Which strain along [001] under uniaxial stress brings MgZnSe2 (Cm) to the target volume per atom?

This part looks for the strain along [001] under uniaxial stress that gives MgZnSe2 (Cm) a volume per atom of 24.05 Å³, within 0.02 Å³. All runs use PBEsol in VASP. The settings we can compute are limited to -2.4, -1.2, 0, +1.2 and +2.4 %.

We start at 0 %, which gives 24.25 Å³. The value so far is too high. Since stretching a crystal usually gives it more volume, the next setting to try is −2.4 %, which gave 24.06 Å³. That is within the tolerance, so the search stops here.